Here it is shown how the pressure can be found at which the lattice parameter b of HfTiO4 (Pmmn) equals 3.488 Å to within 0.002 Å. Each run is a calculation with SevenNet-0 in SevenNet. It should be kept in mind that runs are possible at 0, 2, 4 and 8 GPa and at no other settings.

The search is started at 2 GPa, where 3.520 Å is obtained. The result obtained so far is too high. This can be corrected by using the fact that pressure usually shortens the lattice parameters. On that basis 4 GPa is chosen, giving 3.509 Å. From the last two runs, a straight line gives about 7.8 GPa for the target. The closest available setting, 8 GPa, is chosen, and 3.487 Å is found. The difference from the target, 3.488 Å, is now within the tolerance, so the search can be ended.